The share of Se replaced by S is varied until the band gap of Ga2TeSe (single layer) comes to 1.34 eV, within 0.02 eV. The runs use r2SCAN+rVV10 in VASP. Before these calculations, the structures had been relaxed with r2SCAN. The search is limited to the settings 0, 33.3, 66.7 and 100 %, since runs are possible there and nowhere else.

Starting at 66.7 %, the calculation gives 1.46 eV. Too high so far. To learn the direction, a second run is made at 0 %, giving 1.70 eV. The value moved in the wrong direction. A run on the opposite side, at 100 %, gives 1.34 eV. That lies within the tolerance around the target of 1.34 eV. The search stops here.